Crystals that contain zirconium: looking for a given maximum zone-centre phonon frequency without LO shift

Using MACE-MPA-0 in MACE 0.3.16, we calculate the maximum zone-centre phonon frequency without LO shift of candidates from a set of 12 crystals that contain zirconium, one at a time, until one lies within 20.0 cm⁻¹ of 765.3 cm⁻¹. We start from the mean nearest-neighbour distance of each candidate, which earlier calculations provide. The table shows the values.

```
candidate    structure  mean nearest-neighbour distance (Å)
ZrHf2NbO8         Amm2                                2.048
Zr2HfTa5Si4       Cmm2                                2.665
Zr2SnPb3O9        Cmmm                                2.206
ZrTi2MoN4       P4/mmm                                2.114
Zr2VRu3Si3        Amm2                                2.530
ZrHf3O8             P1                                2.082
ZrHfVN3           Imm2                                2.012
ZrWTe8            P422                                2.858
Zr2HfN3          P-3m1                                2.269
ZrHf2TaO8         Amm2                                2.038
ZrAlN             P31m                                2.122
ZrMoCN             R3m                                2.216
```

We can use a trend from earlier results here. For crystals that contain zirconium, those with a larger mean nearest-neighbour distance mostly have a lower maximum zone-centre phonon frequency without LO shift.

Our first candidate, ZrMoCN, gives a maximum zone-centre phonon frequency without LO shift of 459.1 cm⁻¹. Since the result is too low, the next candidate should have a smaller mean nearest-neighbour distance. We take ZrHfVN3 (2.012 Å) and get 750.0 cm⁻¹. This is the one we were looking for, found after two runs.